Solution: choosing the biaxial strain in the (100) plane that gives CuBSe2 (I-42d) its wanted minimum direct gap

The task is to find the biaxial strain in the (100) plane at which CuBSe2 (I-42d) has a minimum direct gap of 1.75 eV, within 0.01 eV. The runs use r2SCAN in VASP 6.6.1. Runs can be done only at -0.5, 0, +0.5 and +1 %.

Run one is made at +1 % and gives 1.79 eV. Result of the first run: too high, at an extreme setting. That leaves the settings on one side only. Next: 0 %, which gives 1.72 eV.

A straight line through the last two runs reaches the target at about +0.43 %. The nearest available setting is +0.5 %, which gives 1.75 eV. The search therefore ends here, after three runs, with a result close enough to 1.75 eV.